Question: which biaxial strain in the (010) plane brings the volume per atom of Cs4VGaAs4 (I222) to 34.004 Å³, within 0.050 Å³? Method: PBEsol in VASP. The choice of setting is limited to -3.6, -2.4, -1.2 and 0 %.

The search starts at 0 %. The result there is 34.758 Å³. So far the result is too high. Since stretching a crystal usually gives it more volume, the search moves to −2.4 %. The value there is 34.030 Å³. This lies close enough to the target of 34.004 Å³. The search stops after two runs.